### Matching a desired ionisation energy across films with (110) faces

The aim is to identify one of 14 films with (110) faces with an ionisation energy of 6.392 eV, accurate to 0.100 eV, and PBE calculations in GPAW 26.7.0 are carried out candidate by candidate.

As a starting point, the band gap of every candidate is available from earlier calculations, and these values are given in the following table.

| candidate | crystal structure | film | band gap (eV) |
|---|---|---|---|
| TlBi(110) | zinc blende | 5.0 Å | 0.4 |
| MgSe(110) | zinc blende | 6.3 Å | 2.6 |
| ZnSe(110) | – | 12 Å, Se at the surface | 1.7 |
| ZrCoBi(110) | half-Heusler | 4.4 Å | 0.2 |
| BeS(110) | zinc blende | 5.2 Å | 2.2 |
| SrC2(110) | I4/mmm | 11.6 Å | 1.7 |
| AlAgSe2(110) | I-42d | 8.5 Å | 1.7 |
| BaS(110) | rock salt | 13.7 Å | 1.9 |
| SnO2(110) | I-42d | 10.3 Å | 1.7 |
| HfC(110) | zinc blende | 14.3 Å | 0.2 |
| CuCl(110) | zinc blende | 3.8 Å | 1.4 |
| LiCuH2(110) | I-42d | 7.5 Å | 1.6 |
| SrF2(110) | fluorite | 10.4 Å | 5.4 |
| AlN(110) | rock salt | 7.2 Å | 0.7 |

For films with (110) faces, earlier results show that the band gap and the ionisation energy mostly rise together, with a larger band gap usually coinciding with a higher ionisation energy, and the search made use of this.

1. The first calculation, for AlN(110), returns 4.524 eV.
2. As the result falls short of the target, the search turns to a crystal with a larger band gap, namely MgSe(110) (2.6 eV), and obtains 5.900 eV.
3. The value lies below the target, which points to a candidate whose band gap is larger. For SrF2(110), with 5.4 eV, the result is 6.434 eV.

As this result meets the target within the tolerance, this crystal is the one being looked for, and the search was complete after three runs.